This entry records a search over strain along [010] under uniaxial stress for TiSi2 (Fddd). The target is a uniaxial stress of -2.6 GPa, within 0.5 GPa, and each run is an LDA calculation in CP2K. The available runs cover -1.5, -0.75, +0.75 and +1.5 % and nothing in between.

At +0.75 % the result is 2.5 GPa.

With the value too high, I used what is known from physics: more stretching needs more tensile stress. That pointed me to -0.75 %, and the run gave -2.6 GPa. That is within the tolerance, so I ended the search here after two runs.